Identifying a crystal among crystals of space group I-42m with a required lattice parameter a

The aim is to find, among 10 crystals of space group I-42m, a crystal whose lattice parameter a is 6.04 Å to within 0.04 Å. Candidates are calculated one after another using vdW-DF3-opt2 in Quantum ESPRESSO 7.5. The mean atomic mass of each candidate is already known and is listed below.

| candidate | mean atomic mass (u) |
|---|---|
| AlAgHg2Se4 | 106.5 |
| Cu2ZnSnS4 | 54.9 |
| BeAg2SnS4 | 59.0 |
| BeAg2PbS4 | 70.0 |
| CdAg2SiTe4 | 108.3 |
| GaCd2AgSe4 | 89.8 |
| BeAg2GeS4 | 53.2 |
| GaCd2AgS4 | 66.3 |
| Ga2CdSiAs4 | 72.5 |
| Ba6AlGaO10 | 60.0 |

Previous calculations on crystals of space group I-42m show that a larger lattice parameter a is mostly found together with a higher mean atomic mass. The next candidate is chosen with this in mind.

For the first candidate, Ga2CdSiAs4, the lattice parameter a comes out as 5.81 Å. The last value being too low, GaCd2AgSe4 follows, with a higher mean atomic mass of 89.8 u. It returns 6.05 Å. This crystal therefore meets the requirement, and the search concludes after two runs.